**Tuning the isotopically pure lattice thermal conductivity at 300 K of AlBAs2 (R3m) by biaxial strain in the (0001) plane**

This search concerned the biaxial strain in the (0001) plane needed for AlBAs2 (R3m) to reach an isotopically pure lattice thermal conductivity at 300 K of 59.0 W/(m K), within 0.4 W/(m K). The isotopically pure lattice thermal conductivity at 300 K was calculated with PBEsol, using GPAW. Runs could be performed only at -1, 0, +1 and +2 %.

The first value obtained, at 0 %, was 56.7 W/(m K). The value lay below the target, but one run did not indicate the direction of change. A second run at +2 % gave 50.2 W/(m K). A linear estimate from the last two runs put the target at about -0.7 %, so the next run was made at the nearest available setting, -1 %. It gave 58.8 W/(m K). The result lay within the tolerance of the target, so the search for 59.0 W/(m K) was complete after three runs.